The task: find, among 11 crystals of space group Cm, a crystal whose band gap equals 4.4 eV to within 0.1 eV. PBE calculations in GPAW 26.7.0 handle one candidate at a time.

We start from the formation energy of the candidates, which earlier calculations provide and the following table shows.

| candidate | formation energy (eV/atom) |
|---|---|
| In8Sb3As5 | -0.1878 |
| Al2In3As4P | -0.3440 |
| Si8GeC3 | 0.3680 |
| AlInAsP | -0.3990 |
| Mg2Zn2H5F3 | -1.0745 |
| Ag2P2TeS5 | -0.1132 |
| Ge3Sn5Pb2 | 0.0984 |
| ZnHg2Se2S | -0.3862 |
| CuAu2TeS3I | -0.0089 |
| MgH4BrClO2 | -1.3043 |
| HfNb5C5 | -0.7640 |

Earlier results for crystals of space group Cm show that those with a higher formation energy mostly have a smaller band gap. We use this to guide the choice.

The search begins with Ge3Sn5Pb2 and obtains 0.0 eV. Since the value is too low, we choose Mg2Zn2H5F3, with a lower formation energy of -1.0745 eV/atom, and obtain 2.4 eV. Too low, so we turn to a lower formation energy and pick MgH4BrClO2 (-1.3043 eV/atom). The result is 4.4 eV. With this the target 4.4 eV is reached, and this crystal is our answer. The search uses three runs.